### Selecting from crystals of space group Pmm2 that contain carbon by minimum optical phonon frequency

We seek, among 9 crystals of space group Pmm2 that contain carbon, a crystal whose minimum optical phonon frequency is 168.6 cm⁻¹ to within 3.0 cm⁻¹. Each candidate is calculated in turn using r2SCAN in the unnamed plane-wave code. The volume per atom of each candidate is known from earlier calculations and is listed below.

| candidate | volume per atom (Å³) |
|---|---|
| SiGe2C | 15.9 |
| TiWC2 | 10.6 |
| VWC2 | 9.8 |
| RuW2MoC4 | 10.2 |
| Si7C | 17.3 |
| NbWCN | 10.7 |
| TaNbCN | 11.1 |
| VW2MoC4 | 10.1 |
| TaW2MoC4 | 10.6 |

The choice is guided by a trend seen in earlier results for crystals of space group Pmm2 that contain carbon: a larger volume per atom mostly comes with a lower minimum optical phonon frequency.

1. The first run concerns RuW2MoC4 and gives 161.8 cm⁻¹.
2. The result falls short of the target. We therefore choose VWC2, whose volume per atom is smaller (9.8 Å³), and obtain 205.6 cm⁻¹.
3. The value exceeds the target, so the choice moves to a larger volume per atom. VW2MoC4 (10.1 Å³) gives 169.2 cm⁻¹.

The condition is satisfied, and the search is complete after three runs.